Finding the pressure at which Na2O (antifluorite) reaches a chosen density

Calculations with PBEsol in VASP are used to find out which pressure brings the density of Na2O (antifluorite) to 2.88 g/cm³, to within 0.03 g/cm³. No settings other than 0, 5, 10 and 15 GPa can be used in the calculations.

At 10 GPa, the first calculation gives 2.82 g/cm³. The current result is too low. From physics it is known that pressure raises the density. Following this, the next run used 15 GPa and gave 2.97 g/cm³. The search ends without a match. The results for 10 GPa and 15 GPa bracket the target of 2.88 g/cm³, but both are outside the tolerance, and there is no setting between them. The nearest result is 2.82 g/cm³, from 10 GPa. Drawing a straight line between the two results gives an estimate of about 12.0 GPa for the target.